The question here is which biaxial strain in the (001) plane gives ScTaO4 (Cmmm) a band gap of 2.647 eV, within 0.005 eV. It is answered by a series of PBE calculations in FLEUR. Calculations are available only at the settings -3.6, -2.4, -1.2 and 0 %.

At 0 %, the first calculation yields 2.597 eV. The result of the first run, made at an end of the range, is too low. Only settings on one side are left, and -2.4 % comes next, giving 2.659 eV. Since the results at -2.4 % and 0 % fall on opposite sides of the target, a run at -1.2 %, which lies between them, comes next. It yields 2.633 eV. Although the target of 2.647 eV lies between the results for -2.4 % and -1.2 %, which are adjacent settings, neither result is within the tolerance. Of the two, -2.4 % comes closest, giving 2.659 eV. Interpolating linearly between them, the target would be reached at about -1.8 %.